Which of 12 crystals that contain zinc has a mean nearest-neighbour distance of 2.09 Å within 0.03 Å? Candidates are calculated one after the other with PBE+D3(BJ) in VASP 6.6.1.

Candidates and their known mean atomic masses:

| candidate | mean atomic mass (u) |
|---|---|
| Zn2PI (R3m) | 72 |
| CaZnO2 (I4_1/amd) | 34 |
| ZnCdTe2 (P3m1) | 108 |
| ZnIn2S4 (P6_3mc) | 60 |
| ZnSn2O3 (P2_1/m) | 58 |
| Zn2SbBr (R3m) | 83 |
| ZnAl2SiO6 (P-3m1) | 24 |
| ZnCd2Cl6 (C2/m) | 56 |
| ZnCdO2 (R3m) | 52 |
| Zn2PbI6 (R3m) | 122 |
| Zn2BiBr (R3m) | 105 |
| Mg5ZnO6 (P-4m2) | 24 |

For crystals that contain zinc, earlier results indicate that a higher mean atomic mass mostly goes with a larger mean nearest-neighbour distance. The next candidate is chosen on this basis.

For Mg5ZnO6, the first candidate, the calculated mean nearest-neighbour distance is 1.97 Å. Since the value is below the target, CaZnO2 is chosen next for its higher mean atomic mass of 34 u. It yields 2.10 Å. This is the required crystal. The search is complete after two runs.